Goal: find one of 12 crystals that contain bismuth with a formation energy of -0.85 eV/atom, within 0.08 eV/atom. Candidates are calculated one by one with LDA in VASP. Earlier calculations give the volume per atom of every candidate. The values are listed below.

```
candidate            volume per atom (Å³)
AgBiO2 (P4mm)                        14.4
InBi2N3 (P-3m1)                      14.9
Cs2LiBiCl6 (P4/mmm)                  28.8
BiPTe2Se (R3m)                       26.5
LiBiF4 (R-3m)                        12.8
ZnBi2 (I4/mmm)                       25.0
Bi4TeSO4 (Cmmm)                      18.4
ReBiO4 (Cmcm)                        13.1
CoGeBi2O6 (R3)                       11.5
GaIn3Bi4 (P-43m)                     35.2
BiSb (R3m)                           31.6
MgZrBi2 (R-3m)                       26.3
```

For crystals that contain bismuth, earlier results link the two properties. Those with a larger volume per atom mostly have a higher formation energy. The next candidate is chosen on this basis.

1. We start with InBi2N3. It gives 0.37 eV/atom.
2. The result is above the target. Next is CoGeBi2O6, whose volume per atom is smaller, at 11.5 Å³. It gives -1.53 eV/atom.
3. The last two results give a linear estimate: a volume per atom of about 12.7 Å³. Of the candidates left, LiBiF4 is closest, at 12.8 Å³. It gives -2.67 eV/atom.
4. The result for LiBiF4 does not follow the rule of thumb. So volume per atom does not explain everything. The search continues. Since the value was too low, the next candidate needed a larger volume per atom. AgBiO2, at 14.4 Å³, was run and gave -0.82 eV/atom.

This crystal meets the target of -0.85 eV/atom. The search ends here.